Among 16 crystals that contain tin, a crystal with a volume per atom of 14.3 Å³, within 0.9 Å³, is sought. The candidates are calculated individually with optB88-vdW in CP2K. Known values of mean atomic mass for the candidates are listed in the following table.

<table>
<tr><th>candidate</th><th>mean atomic mass (u)</th></tr>
<tr><td>Si3Sn (P-4m2)</td><td>51</td></tr>
<tr><td>ZnSnSb2 (P-4m2)</td><td>107</td></tr>
<tr><td>Ba2TiSnO6 (Amm2)</td><td>54</td></tr>
<tr><td>Ge3SnSe2S2 (Pm)</td><td>70</td></tr>
<tr><td>CaSnO3 (cubic perovskite)</td><td>41</td></tr>
<tr><td>CsSnCl3 (cubic perovskite)</td><td>72</td></tr>
<tr><td>HfSnO4 (R-3m)</td><td>60</td></tr>
<tr><td>InAuPd2Sn (P3m1)</td><td>129</td></tr>
<tr><td>Ag2SnPbI6 (P4/m)</td><td>130</td></tr>
<tr><td>SiSn (Pmma)</td><td>73</td></tr>
<tr><td>Sn4PbTe5 (I4/mmm)</td><td>132</td></tr>
<tr><td>Sn2PF (Pmn2_1)</td><td>72</td></tr>
<tr><td>GeSnSe2S2 (P3m1)</td><td>69</td></tr>
<tr><td>GeSnTe2 (Pmn2_1)</td><td>112</td></tr>
<tr><td>ZnSnSeS (P-6m2)</td><td>74</td></tr>
<tr><td>SnO (P4/nmm)</td><td>67</td></tr>
</table>

Previous calculations on crystals that contain tin show that a larger volume per atom is mostly found together with a higher mean atomic mass. The next candidate is chosen with this in mind.

Calculation begins with Sn4PbTe5, which gives 34.8 Å³. The value lies above the target. Moving to a lower mean atomic mass, the next choice is SnO (mean atomic mass: 67 u), with the result 19.6 Å³. A straight line through the last two results puts the target at a mean atomic mass of about 44 u. Of the remaining candidates, CaSnO3 comes closest (41 u), and it gives 13.5 Å³. Since the value is sufficiently close to the target of 14.3 Å³, this is the crystal that was being looked for. The search required three runs.